The volume per atom of Ti4Mo2CN (P-3m1) should come to 12.741 Å³, within 0.030 Å³. Calculations in UPET with PET-MAD-S 1.6 show at which pressure this happens. Runs are possible only at 0, 2, 4 and 8 GPa.

The first run, at 0 GPa, gives 13.290 Å³.

The value so far is too high. Since pressure lowers the volume per atom, the next run uses 4 GPa. It gives 13.010 Å³.

A linear estimate places the target at about 7.8 GPa. Since 8 GPa is the nearest available setting, the next run uses it and gives 12.754 Å³.

This meets the target of 12.741 Å³ within the tolerance, and the search stops.